### Effective electron mass screening across sheets that contain selenium

Among 13 sheets that contain selenium, I searched for an effective electron mass of 0.31 mₑ within 0.01 mₑ, running LDA in GPAW for one candidate at a time. Earlier calculations give the following minimum direct gaps for the candidates:

| candidate | form | minimum direct gap (eV) |
|---|---|---|
| InSe | 2 layers | 1.2 |
| HgSnSe2 | single layer | 1.4 |
| Bi2TeSe2 | single layer | 1.3 |
| Bi3SbSe6 | single layer | 1.0 |
| GaSe | single layer | 2.3 |
| MoTeSe | 3 layers | 1.4 |
| In4TeSe2S | single layer | 1.4 |
| Ga2TeSe | single layer | 1.3 |
| Ba2GeSnSe4 | single layer | 0.5 |
| Ga4TeSe2S | single layer | 1.6 |
| CdSnSe2 | single layer | 1.7 |
| Sn2TeSe | single layer | 0.5 |
| SnSe | single layer | 0.5 |

In sheets that contain selenium, the minimum direct gap and effective electron mass have mostly moved together in earlier results: a larger minimum direct gap, a larger effective electron mass. That is used to pick the next candidate. I started with SnSe. Result: 0.08 mₑ. That is below target. Next is HgSnSe2, with a larger minimum direct gap of 1.4 eV. Result: 0.31 mₑ. HgSnSe2 meets the target with 0.31 mₑ, after two runs.